**Searching crystals that contain oxygen for a target density of states near the Fermi level**

We seek a crystal among 12 crystals that contain oxygen with a density of states near the Fermi level of 1.002 states/eV per atom, within 0.020 states/eV per atom. The density of states near the Fermi level is computed for one candidate at a time. The calculations use MS-PBEl in VASP. We already know the mean atomic mass of every candidate. The table lists these values.

```json
[
  {"candidate": "CoNiO2", "structure": "R-3m", "mean atomic mass (u)": 37.4},
  {"candidate": "Ba2WMoO6", "structure": "Fm-3m", "mean atomic mass (u)": 65.0},
  {"candidate": "MoO2", "structure": "P4_2/mnm", "mean atomic mass (u)": 42.6},
  {"candidate": "BaGa2SnO6", "structure": "P4/mmm", "mean atomic mass (u)": 49.1},
  {"candidate": "LaCuO3", "structure": "cubic perovskite", "mean atomic mass (u)": 50.1},
  {"candidate": "Fe2O3", "structure": "R-3c", "mean atomic mass (u)": 31.9},
  {"candidate": "AgPbBO4", "structure": "I-4", "mean atomic mass (u)": 55.7},
  {"candidate": "BaSc2SnO6", "structure": "P4/mmm", "mean atomic mass (u)": 44.2},
  {"candidate": "InWO4", "structure": "Cmmm", "mean atomic mass (u)": 60.4},
  {"candidate": "LaAuO3", "structure": "cubic perovskite", "mean atomic mass (u)": 76.8},
  {"candidate": "SrReTeO6", "structure": "P312", "mean atomic mass (u)": 55.3},
  {"candidate": "LaAgO3", "structure": "cubic perovskite", "mean atomic mass (u)": 59.0}
]
```

Among crystals that contain oxygen, a higher mean atomic mass mostly goes with a lower density of states near the Fermi level. Earlier results show this. We use it to pick the next candidate. The search begins with LaAuO3. It gives 0.149 states/eV per atom. Too low. The next candidate needs a lower mean atomic mass. We take CoNiO2, at 37.4 u. The result is 0.213 states/eV per atom. The result lies below the target. So we move to a lower mean atomic mass. Fe2O3, with 31.9 u, gives 0.991 states/eV per atom. This crystal fits. The search is complete after three runs.